The target is a mean nearest-neighbour distance of 2.405 Å for TaNbMo4P6 (Cm), within 0.002 Å. The setting to vary is the biaxial strain in the (100) plane. Each run uses PET-OMAD-S in UPET 0.3.1. We can run the calculation at -4.5, -3, -1.5 and 0 %, and at no other setting.

A run at 0 % comes first. It returns 2.450 Å.

The value so far is too high. We know that stretching a crystal usually moves its atoms apart. The next setting is therefore -1.5 %. It gives 2.434 Å.

Draw a straight line through the last two points. It meets the target near -4.2 %. At -4.5 %, the closest setting, we get 2.404 Å.

This matches the target of 2.405 Å within the tolerance. The search ends after three runs.

All runs from the steps above are collected below in the order in which they were made.

| strain (%) | mean nearest-neighbour distance (Å) |
|---|---|
| 0 | 2.450 |
| -1.5 | 2.434 |
| -4.5 | 2.404 |